Search for a given effective electron mass in crystals that contain hafnium

Aim: among 9 crystals that contain hafnium, find one with an effective electron mass of 0.60 mₑ, within 0.01 mₑ. Candidates are calculated one by one with PBE in GPAW.

From earlier calculations, the candidates have the following band gaps:

\begin{tabular}{lrr}
\hline
candidate & structure & band gap (eV) \\
\hline
HfSi2GeO8 & P3m1 & 3.72 \\
ZrHfTiSiO8 & I-4m2 & 3.69 \\
Hf2Si3GeN8 & Cm & 1.97 \\
ZrHf3S8 & P-4m2 & 0.76 \\
SrHfO3 & P4mm & 3.73 \\
ZrHfSi4Sn2O16 & P-4m2 & 2.66 \\
Sr2ZrHfO6 & I4/m & 3.84 \\
Hf3Si3N8 & Imm2 & 1.36 \\
HfSiGe2O8 & P-1 & 2.11 \\
\hline
\end{tabular}

Since a larger band gap has mostly meant a larger effective electron mass for crystals that contain hafnium in earlier results, the next candidate is picked by its band gap. Starting with HfSiGe2O8, the calculated effective electron mass is 0.33 mₑ. To go up, the next choice is ZrHfSi4Sn2O16, whose band gap of 2.66 eV is larger. It gives 0.42 mₑ. Linear estimate: a band gap of about 3.76 eV. Nearest remaining candidate SrHfO3 (3.73 eV), result 0.60 mₑ. This is the crystal that was wanted, and the search ends.